**Finding the share of Al replaced by Ga that gives YAl2N3 (Cmc2_1) a wanted band gap**

At what share of Al replaced by Ga does YAl2N3 (Cmc2_1) have a band gap of 2.881 eV, to within 0.010 eV? I find out with calculations in VASP, using r2SCAN+rVV10. The structures used here had been relaxed beforehand with PBEsol, not with the method of the calculations themselves. The available settings are limited to 0, 25, 50, 75 and 100 %. No other settings can be run.

I start at 75 % and obtain 2.847 eV. Too low. To find the direction I need a second point, and at 25 % I obtain 2.719 eV. Drawing a straight line through the two latest results, I expect the target at roughly 88 %. The nearest setting I can use is 100 %. It gives 2.880 eV. This is within the tolerance, so I stop here.